The target is a density of 6.68 g/cm³ for Ba4ZrTiSn2O12 (I4/mmm), within 0.01 g/cm³. I varied the biaxial strain in the (100) plane and calculated each setting with rigid-ion Morse in LAMMPS. The runs are limited to -1, 0, +1 and +2 %.

The first run, at -1 %, gives 6.77 g/cm³.

Right now the value is too high. Since stretching a crystal usually lowers its density, I moved to 0 %. The value there is 6.69 g/cm³.

This one is within the tolerance. The search is finished.